This search looked among 9 crystals that contain aluminium for one with a minimum direct gap of 1.620 eV, within 0.090 eV, calculating one candidate after another with WC in Quantum ESPRESSO 7.5. The crystal structures had been relaxed with r2SCAN beforehand.

The table below lists the known mean atomic mass of each candidate.

| candidate | structure | mean atomic mass (u) |
|---|---|---|
| TiMnAlPt | F-43m | 81 |
| Sc3Al3Ga2As8 | Cmm2 | 60 |
| Al3Ga5N8 | P3m1 | 34 |
| La2ScAlS6 | P4/mmm | 54 |
| Al3InAs4 | I-42m | 62 |
| AlGaB4N6 | Pm | 19 |
| Al2AgAuO4 | P-6m2 | 53 |
| YSc2AlO6 | P-6m2 | 30 |
| Al2InBN4 | P3m1 | 29 |

For crystals that contain aluminium, a higher mean atomic mass had mostly gone with a smaller minimum direct gap in earlier results, and this was used to decide which candidate to try.

The search began with Sc3Al3Ga2As8, which gave 0.576 eV. Too low, so the search moved to a lower mean atomic mass, choosing Al3Ga5N8 at 34 u. It gave 2.462 eV. By a straight line through the last two points, the target lay at a mean atomic mass of about 46 u. Among the remaining candidates Al2AgAuO4 was nearest (53 u) and gave 1.828 eV. This was too high, so a crystal with a higher mean atomic mass came next: La2ScAlS6, whose mean atomic mass was 54 u. It gave 1.183 eV. No untried candidate was found with a mean atomic mass between 53 u and 54 u, the range in which the results and the search rule placed the wanted crystal. The nearest value recorded was 1.828 eV, for Al2AgAuO4. The search was closed at that point.